We searched among 13 crystals that contain gallium for one with a band gap of 1.69 eV, within 0.10 eV, calculating the band gap of one candidate at a time with revPBE in Quantum ESPRESSO 7.5. Before the search, we gathered the volume per atom of each candidate from earlier calculations:

| candidate | structure | volume per atom (Å³) |
|---|---|---|
| LuGa2InO6 | Cm | 12.63 |
| Al2GaN3 | P3m1 | 11.15 |
| LaYGa2O6 | P4/mmm | 11.85 |
| YAl2GaN4 | P-42m | 12.86 |
| ScGa2InO6 | Cm | 12.64 |
| GaNi | CsCl type | 12.67 |
| GaP | zinc blende | 21.29 |
| GaAlN2 | P3m1 | 11.35 |
| AlGaO3 | R32 | 9.56 |
| GaAlP2 | P-4m2 | 21.17 |
| GaP | wurtzite | 21.23 |
| Al2GaInO6 | R3 | 10.26 |
| GaRu | CsCl type | 14.07 |

The choice was guided by earlier results for crystals that contain gallium: among them, a larger volume per atom mostly came with a smaller band gap. The search started with LaYGa2O6. Its band gap was 3.05 eV. The last value exceeded the target, so GaAlP2, with its larger volume per atom of 21.17 Å³, was calculated next, giving 1.69 eV. The value was close enough to 1.69 eV, and the search stopped with this crystal.